### Finding the biaxial strain in the (100) plane at which GaCuS2 (I-42d) has a given minimum direct gap

The task is to find the biaxial strain in the (100) plane at which GaCuS2 (I-42d) has a minimum direct gap of 1.20 eV. A deviation of 0.01 eV is allowed. Each run is a calculation with r2SCAN, done in VASP. The allowed settings are -1.2, 0, +1.2 and +2.4 %. We cannot run a calculation at any other setting.

We start at 0 %. The result is 1.26 eV. The value exceeds the target. A second point is needed to see the trend. At +2.4 % we get 1.15 eV. A linear estimate from the last two runs gives about +1.3 %. The nearest available setting is +1.2 %. There we get 1.20 eV. Done. The setting +1.2 % gives 1.20 eV, which meets the target of 1.20 eV.